Target: a lattice parameter b of 5.32 Å for Si2N2O (Cmc2_1), tolerance 0.02 Å. Variable: pressure. Calculations: SCAN in VASP. Runs are available only at the following settings: 0, 4, 8 and 16 GPa.

At 0 GPa, the first result is 5.49 Å. Pressure usually shortens the lattice parameters. With the value too high, this points to 8 GPa as the next setting. Result: 5.33 Å. This is within tolerance of the target, and the search ends.